Calculations with r2SCAN in the unnamed plane-wave code were used to locate the share of Te replaced by Se at which the formation energy of ZnCu2GeTe4 (I-4) came to -0.37 eV/atom, within 0.01 eV/atom. Only the settings 0, 25, 50, 75 and 100 % were available for the calculations.

The first run, at 50 %, gave -0.32 eV/atom. The result exceeded the target. Since one run could not indicate the direction, a further run followed at 100 %, which gave -0.44 eV/atom. A straight line through the last two runs reached the target at about 71 %. The nearest available setting, 75 %, gave -0.37 eV/atom. The target of -0.37 eV/atom was thus met within the tolerance, and no further runs were made.

The runs described above were made in the order shown below.

| share replaced (%) | formation energy (eV/atom) |
|---|---|
| 50 | -0.32 |
| 100 | -0.44 |
| 75 | -0.37 |